At which pressure does the change in volume per atom of TiSi2GeO8 (P3m1) come to -9.770 %, within 0.400 %? I answered this with LDA calculations in SIESTA. The available settings are 5, 10, 15 and 20 GPa. No runs are possible between or beyond these values.

I started at 10 GPa, which gave -6.800 %. The result lies above the target, but one run says nothing about the direction, so I added a run at 20 GPa. That gave -11.928 %.

A straight line through the last two runs reaches the target at about 15.8 GPa. The nearest setting available is 15 GPa, and it gave -9.514 %. Since this lies within the tolerance, no further runs were needed. The search took three runs in total.

All runs mentioned so far are listed below in the order in which they were run.

| pressure (GPa) | change in volume (%) |
|---|---|
| 10 | -6.800 |
| 20 | -11.928 |
| 15 | -9.514 |